### In-plane stress of YSc4AlN6 (P4mm) as a function of biaxial strain in the (001) plane

The question is what biaxial strain in the (001) plane brings the in-plane stress of YSc4AlN6 (P4mm) to −4.33 GPa, give or take 0.80 GPa. It is settled by PBEsol calculations in Quantum ESPRESSO. Runs are possible only at -2, -1, +1 and +2 %.

Starting at +2 %, the value comes out at 7.24 GPa. +1 % is tried next because the value so far is too high and more stretching needs more tensile stress. The result is 3.74 GPa. Drawing a straight line through the last two results puts the target near −1.3 %. At −1 %, the nearest available, the value is −3.89 GPa. That is within the tolerance, so the search ends here.

The runs so far, listed in the order in which they were carried out.

| strain (%) | in-plane stress (GPa) |
|---|---|
| 2 | 7.24 |
| 1 | 3.74 |
| −1 | −3.89 |